The volume per atom of MnFe3 (R-3m) is to be brought to 11.26 Å³, with a tolerance of 0.01 Å³, by varying the strain along [0001] under uniaxial stress. All values are obtained from PET-OMat-S calculations in UPET. The settings at which a calculation may be performed are restricted to -1.2, 0, +1.2 and +2.4 %.

The search is begun at 0 %, where 11.19 Å³ is found. The next setting is fixed by the observation that stretching a crystal usually gives it more volume. As the present value is too low, the run is made at +1.2 %. It gives 11.26 Å³. The target of 11.26 Å³ is thus met within the tolerance, and the search is complete after two runs.